The task is to find the biaxial strain in the (001) plane that gives Ti4CN3 (Cmmm) an in-plane stress of 11.233 GPa, to within 1.000 GPa. The runs use PBEsol in VASP. Calculations are available only at the following settings: -2, -1, +1 and +2 %.

Starting at +1 %, the run gives 5.982 GPa.

So far the result is too low. It is known that more stretching needs more tensile stress. The search therefore continues with +2 % and obtains 11.538 GPa.

The result is close enough to the target of 11.233 GPa, and the search stops here.